### Screening crystals that contain indium for a target volume per atom

The aim here is to find which of 13 crystals that contain indium has a volume per atom of 13.0 Å³ within 0.6 Å³, calculating the volume per atom with mBEEF in VASP for one candidate at a time.

Each candidate's mean atomic mass, available before the search, appears in the table below.

\begin{tabular}{lrr}
\hline
candidate & structure & mean atomic mass (u) \\
\hline
InAgO2 & R-3m & 63.67 \\
InPd7 & Fm-3m & 107.47 \\
YScIn2N4 & P2/m & 52.44 \\
GaIn3N4 & P-43m & 58.78 \\
ScAlIn2N4 & P2/m & 44.70 \\
Al2In4As5P & P3m1 & 76.57 \\
Al2In4Sb5P & P3m1 & 96.08 \\
HfInIrRu & F-43m & 146.65 \\
In2AgAu2 & P-3m1 & 146.29 \\
ScAlIn2N4 & R3m & 44.70 \\
InAu3 & Cu3Au type & 176.43 \\
InAu6Sb & Pmm2 & 177.30 \\
YScIn2N4 & R3m & 52.44 \\
\hline
\end{tabular}

Since earlier results for crystals that contain indium mostly pair a higher mean atomic mass with a larger volume per atom, candidates were chosen with this in mind.

For InPd7, the first candidate, the calculated volume per atom is 15.2 Å³. Since the result lies above the target, the next candidate has a lower mean atomic mass. It is Al2In4As5P, at 76.57 u, and it gives 26.1 Å³. The result for Al2In4As5P moved away from the target, against the rule of thumb, so the mean atomic mass is evidently not all that counts. The search goes on. To bring the value down, the search moves to a lower mean atomic mass and takes ScAlIn2N4 (P2/m) (44.70 u), which gives 11.3 Å³. The value is too low, which points to a crystal with a higher mean atomic mass, and GaIn3N4, whose mean atomic mass is 58.78 u, yields 14.5 Å³. Being too high, the result leads to YScIn2N4 (P2/m), a candidate with a lower mean atomic mass of 52.44 u. Its calculation gives 12.8 Å³. The value is close enough to 13.0 Å³ to identify this crystal as the one sought, after five runs.